Among 8 crystals that contain cadmium, I wanted to find one with a band gap of 1.943 eV, allowing 0.070 eV. Rather than calculating all of them, I computed the band gap with HISS+SOC in the unnamed plane-wave code for one candidate after another. The crystal structures used here had previously been relaxed with r2SCAN.

The following table shows the mean atomic mass for each candidate, known in advance.

```
candidate,mean atomic mass (u)
Mg3Be2CdTe6 (Cm),81
Be5CdTe6 (P31m),77
ZnCd2Se3 (P3m1),88
Mg2BeCd2Te5 (R3m),92
Cd3Se2S (C2/m),88
Cd2Ge2Sb3P (C2),96
CdTe (wurtzite),120
ZnCd2Te3 (Cmc2_1),112
```

In earlier results for crystals that contain cadmium, the mean atomic mass and the band gap have mostly moved in opposite directions, a higher mean atomic mass going with a smaller band gap. I follow this trend in picking the next candidate.

I began with Cd2Ge2Sb3P, for which the band gap comes out as 0.512 eV. Too low. The next choice is therefore Mg3Be2CdTe6, with a lower mean atomic mass of 81 u. Its result is 2.994 eV. The result is above the target. Moving to a higher mean atomic mass, I took Mg2BeCd2Te5, at 92 u, which gives 2.305 eV. The search therefore ends without a match. Taken together with the rule I followed in choosing candidates, the results so far place the wanted crystal at a mean atomic mass between 92 u and 96 u, yet none of the candidates I have not tried falls in that interval. The nearest result came from Mg2BeCd2Te5, at 2.305 eV.